## Volume per atom of Ga3AlAs4 (Pmm2) as a function of strain along [100] under uniaxial stress

At which strain along [100] under uniaxial stress does Ga3AlAs4 (Pmm2) reach a volume per atom of 22.994 Å³, within 0.020 Å³? This is determined by calculations with PET-OMAD-S in UPET. The permitted settings are 0, +1, +2 and +3 %. No other values can be requested.

A first calculation at 0 % gives 22.778 Å³.

+2 % is chosen next. The value so far is too low, and stretching a crystal usually gives it more volume. The run with +2 % gives 22.995 Å³.

That lies within the tolerance, so no further runs are made.